The volume per atom of LiCoO2 (R-3m) is to be brought to 7.703 Å³, within 0.020 Å³, by adjusting the biaxial strain in the (10-10) plane. Each setting is calculated with PET-OMAD-S+D3(BJ) using UPET 0.3.1. Calculations are available only at the following settings: -3, -2, -1 and 0 %.

Starting at -2 %, the result is 7.456 Å³.

Because stretching a crystal usually gives it more volume, a value that is too low points the search towards -1 %, where the result is 7.571 Å³.

The last two runs, joined by a straight line, point to about +0.1 %. The nearest setting that can be used is 0 %, giving 7.690 Å³.

This is within the tolerance, and the search ends after three runs.